**Searching crystals that contain selenium for a target density**

We look for a density of 5.96 g/cm³, within 0.20 g/cm³, among 10 crystals that contain selenium. Each candidate is calculated in turn with LDA in VASP 6.6.1.

We already have the mean atomic mass for all candidates, as listed here.

| candidate | mean atomic mass (u) |
|---|---|
| MgGeSe3 (R-3) | 67 |
| Hf2Ge2SeS (P4mm) | 102 |
| WSe3 (ReO3 type) | 105 |
| CsCu4Se3 (P4/mmm) | 78 |
| In4SeSO4 (P-6m2) | 63 |
| Ge2SeS3 (R-3m) | 53 |
| K2Pb2Se5 (C2/c) | 99 |
| AlCuSe2 (I-42d) | 62 |
| ZnCdSe2 (P3m1) | 84 |
| W4Se5S3 (Pm) | 102 |

Earlier results for crystals that contain selenium show that those with a higher mean atomic mass mostly have a higher density. This guides the choice of the next candidate. We start with Hf2Ge2SeS. Its density comes out as 9.86 g/cm³. That is above the target, so the next candidate has a lower mean atomic mass: AlCuSe2, at 62 u. It gives 4.96 g/cm³. Through the last two results a straight line suggests a mean atomic mass near 70 u. MgGeSe3, at 67 u, is the nearest of the remaining candidates and gives 5.10 g/cm³. A linear estimate through the last two points gives a mean atomic mass of about 98 u. The remaining crystal closest to that is K2Pb2Se5, at 99 u. It comes out at 6.02 g/cm³. This crystal is the one that was looked for, so the search stops here.